Using PBEsol in VASP, the ionisation energy is calculated for one candidate after another, in order to find which of 9 films that contain gallium reaches 6.9 eV within 0.1 eV.

Earlier calculations give the following values of mean nearest-neighbour distance for the candidates.

| candidate | crystal structure | film | mean nearest-neighbour distance (Å) |
|---|---|---|---|
| Al2GaN3(010) | Imm2 | 18.7 Å | 1.879 |
| GaInO3(11-20) | R3c | 7.9 Å | 1.939 |
| AlGa2SbAs2(11-20) | P3m1 | 8.3 Å | 2.481 |
| Ga5As4P(100) | Imm2 | 4.0 Å | 2.359 |
| AlGa2P2N(100) | Imm2 | 3.6 Å | 2.071 |
| Ga3NO3(0001) | P6_3/m | 6.2 Å | 1.800 |
| ScAl2Ga3N6(10-10) | P31m | 14.5 Å | 1.895 |
| Al2GaIn2As5(010) | Cm | 4.1 Å | 2.446 |
| NbGaO4(110) | C2/m | 3.6 Å | 1.870 |

The choice is guided by earlier results for films that contain gallium: where the mean nearest-neighbour distance is larger, the ionisation energy mostly takes a smaller value. For NbGaO4(110), the first candidate, the calculation gives 7.6 eV. To lower the result, the search moves to a larger mean nearest-neighbour distance: AlGa2P2N(100), with 2.071 Å, gives 5.2 eV. The last two results, joined by a straight line, point to a mean nearest-neighbour distance of about 1.929 Å. The nearest candidate left is GaInO3(11-20) (1.939 Å), which gives 6.9 eV. The result matches the target of 6.9 eV within the tolerance, so this crystal is the one looked for, found after three runs.